**Finding a crystal with a wanted ionisation energy among films that contain silicon**

Using PBEsol in GPAW, we calculate the ionisation energy of 15 films that contain silicon one at a time until we find one at 8.14 eV, within 0.10 eV.

Below are the values of mean nearest-neighbour distance for all candidates, as obtained in earlier calculations.

```
candidate          crystal structure                               film  mean nearest-neighbour distance (Å)
CaAl2Si2(11-20)                P-3m1                              4.1 Å                               2.5621
SiGe3Cl(010)                       –  13 Å, H-capped, Cl at the surface                               2.3084
Si5Ge2C3(100)                     C2                              7.6 Å                               1.9702
Si3Br(0001)                        –  10 Å, H-capped, Br at the surface                               2.2884
ZnSiO3(11-20)                    R3m                             11.0 Å                               1.7584
Si3GeC2(100)                    Imm2                              6.4 Å                               1.9266
Si4F(111)                          –   13 Å, H-capped, F at the surface                               2.0603
Si4Cl(111)                         –  13 Å, H-capped, Cl at the surface                               2.2388
Hf3Si2O10(001)                     –             8 Å, Si at the surface                               1.8244
SiGeO4(001)                  P-42_1m                             11.1 Å                               1.8052
HfSiC2(11-20)                    R3m                              8.2 Å                               1.9318
Si4Ge2SnC3(11-20)               P3m1                              3.5 Å                               1.9324
Al2SiO5(001)                    Cmcm                              9.1 Å                               1.7351
Si3SnC4(11-20)                  P3m1                              8.0 Å                               1.8705
SiO2(001)                   P4_12_12                              7.0 Å                               1.5941
```

A useful guide comes from earlier results for films that contain silicon: where the mean nearest-neighbour distance is larger, the ionisation energy is mostly lower. The search begins with Al2SiO5(001), with an ionisation energy of 7.98 eV. The target lies higher, so we went to a crystal with a smaller mean nearest-neighbour distance: SiO2(001), at 1.5941 Å, which gives 8.09 eV. This crystal meets the target within the tolerance, so no further candidates were needed after two runs.